**The pressure at which Si5Ge4Sn3C4 (P3m1) attains a prescribed lattice parameter c**

At which pressure does the lattice parameter c of Si5Ge4Sn3C4 (P3m1) come to 24.53 Å, within a tolerance of 0.02 Å? Calculations with r2SCAN, carried out in VASP, are used to answer this. Runs were possible at 0, 2.5, 5, 7.5 and 10 GPa only, and the discussion below is confined to these settings.

Beginning at 2.5 GPa, the first run returns 24.37 Å. At 0 GPa, the calculation gives 24.52 Å. This setting was selected because the preceding value was too low and because pressure usually shortens the lattice parameters. The deviation from the target is within the tolerance. The search is accordingly complete after two runs.